Selecting by density among crystals of space group R3m that contain chlorine

My question here is which of 15 crystals of space group R3m that contain chlorine reaches a density of 7.1 g/cm³, with a tolerance of 0.2 g/cm³. I answered it by calculating candidates one after another with PET-MAD-S 1.6 in UPET. For each candidate the mean atomic mass is already known. It is listed in the following table.

| candidate | mean atomic mass (u) |
|---|---|
| BaHfGeCl | 105.98 |
| NaAsNCl | 36.84 |
| CdHgAsCl | 105.84 |
| Na2Zr3Cl8 | 46.40 |
| Hg2AsCl | 127.89 |
| Hg2PCl | 116.90 |
| BaHfNCl | 91.32 |
| LaCuAsCl | 78.21 |
| Na2Ti3Cl8 | 36.40 |
| LaCuPCl | 67.22 |
| BaHfSiCl | 94.84 |
| NaLiBrCl | 36.32 |
| CaSnNCl | 52.06 |
| Y2ClF | 58.07 |
| LiCuBrCl | 46.46 |

To choose among the candidates, I rely on a trend seen in earlier results for crystals of space group R3m that contain chlorine: where the mean atomic mass is higher, the density is mostly higher as well. The search starts with Na2Zr3Cl8. Its density is 3.2 g/cm³. Since the value falls short of the target, the next candidate should have a higher mean atomic mass. I chose Hg2AsCl (127.89 u) and obtained 7.0 g/cm³. This is the crystal I was looking for, so the search ends here, after two runs.